# Searching crystals of three elements for a target shear modulus

One at a time, 16 crystals of three elements are calculated with PET-OMAD-S in UPET 0.3.1 until one shows a shear modulus of 70.22 GPa, within 6.00 GPa. Listed below is the mean nearest-neighbour distance of each candidate, taken from earlier calculations.

| candidate | structure | mean nearest-neighbour distance (Å) |
|---|---|---|
| RbLuS2 | R-3m | 2.84 |
| HfMoC2 | P-3m1 | 2.24 |
| Lu3ZrP4 | Pm-3m | 2.69 |
| In3Sb2As | I-4m2 | 2.74 |
| TaVSi4 | Amm2 | 2.50 |
| CsCdF3 | cubic perovskite | 2.42 |
| Cd4TeSe3 | Cm | 2.66 |
| GePb2C | Pmn2_1 | 2.41 |
| TiNb2N3 | Cmcm | 2.15 |
| MgZrH6 | R-3m | 1.96 |
| GeSnPb2 | P-4m2 | 2.80 |
| B4Sb3P | P-43m | 2.10 |
| InPd2Bi | Pmn2_1 | 2.76 |
| AgPtRh3 | R3m | 2.68 |
| W2SiC | P4/mmm | 2.34 |
| Ti4CN3 | P4/mmm | 2.09 |

Since earlier results for crystals of three elements show a larger mean nearest-neighbour distance mostly going with a lower shear modulus, the candidates are chosen accordingly.

The first candidate is In3Sb2As, and its shear modulus comes out as 21.63 GPa. Too low a result calls for a smaller mean nearest-neighbour distance, and TaVSi4, with 2.50 Å, gives 69.95 GPa. Since this is within the tolerance of the target value, this crystal is the one that was looked for, found after two runs.